This record addresses the following question: at which strain along [11-20] under uniaxial stress does the volume per atom of ZrMoS4 (P-6m2) reach 19.38 Å³, within 0.01 Å³? The answer is determined by calculations with PBE+D3(BJ) in VASP. The search is restricted to the computed settings, namely -1.5, -0.75, 0, +0.75 and +1.5 %.

The first run, at 0 %, gives 19.31 Å³. As stretching a crystal usually gives it more volume, and the value obtained so far was too low, the search continued with +0.75 %. The result was 19.38 Å³. As the result falls within the tolerance, the search is complete.